The strain along [0001] under uniaxial stress is adjusted until the transverse strain of NiCu4 (R-3m) lies within 0.060 % of 0.332 %. Each run uses PET-OMat-S as implemented in UPET 0.3.1. The search is restricted to -2.4, -1.2, +1.2 and +2.4 %, since runs are possible at these settings alone.

The first run, at −2.4 %, gives 0.666 %. The value obtained so far was too high. It is known that a crystal that is stretched in one direction usually shrinks across it. The next run therefore used −1.2 %, on the side this points to. It gave 0.319 %. This value is within the tolerance. The search ends after two runs. The setting for exactly 0.332 %, interpolated between the runs, is about −1.24 %.